The aim is to find which of 9 crystals of space group C2/m has a volume per atom of 10.8 Å³, to within 0.3 Å³. The volume per atom is calculated for one candidate at a time with PBE+U in VASP.

The candidates, with their previously known mean atomic masses, are these:

| candidate | mean atomic mass (u) |
|---|---|
| RbNa7Mn2O6 | 28.27 |
| YCr3Fe4O12 | 33.01 |
| Gd2Zn2P3 | 76.88 |
| RbGdPdO3 | 66.19 |
| Na3Ni2BiO6 | 40.94 |
| K3Mn2SbO6 | 37.08 |
| V2FeCu3O6 | 37.03 |
| MgMn3Ge2O8 | 33.03 |
| Li3V2CuO6 | 23.52 |

The choice is guided by earlier results for crystals of space group C2/m, in which a higher mean atomic mass usually accompanies a larger volume per atom. The search starts with Gd2Zn2P3, which gives 19.9 Å³. Since the result is above the target, YCr3Fe4O12 is chosen next for its lower mean atomic mass of 33.01 u. Its result is 10.7 Å³. This meets the target of 10.8 Å³ to within tolerance, and the search among the crystals ends.